Share of Si replaced by Sn needed for Si3Ge3N8 (P-6) to reach a target maximum zone-centre vibration frequency

For Si3Ge3N8 (P-6), the share of Si replaced by Sn was sought at which the maximum zone-centre vibration frequency equalled 805 cm⁻¹ to within 10 cm⁻¹. All runs used MACE-MPA-0 in MACE. Runs were restricted to 0, 33.3, 66.7 and 100 %.

A first calculation at 100 % returned 729 cm⁻¹. The search started from an end setting, where the value was found to be too low. This left settings on one side only. 66.7 % followed and yielded 809 cm⁻¹. This satisfied the target value, 805 cm⁻¹, within the tolerance. The search was stopped after two runs. The runs, interpolated, gave about 68.4 % as the setting for exactly 805 cm⁻¹.